Target: a volume per atom of 13.052 Å³ for Rb2KNb3O9 (P3m1), within 0.020 Å³. Setting: share of Nb replaced by Ta. Method: HSE06 in the unnamed code. For this, the options are 0, 33.3, 66.7 and 100 %, with nothing outside that list.

Run one is at 33.3 % and comes out at 13.303 Å³.

That is above the target, and a single run does not show which way to move, so a second run is made at 100 %. It gives 13.039 Å³.

This is close enough to 13.052 Å³, and the search ends.

An interpolation between the runs puts the exact value of 13.052 Å³ at about 96.7 %.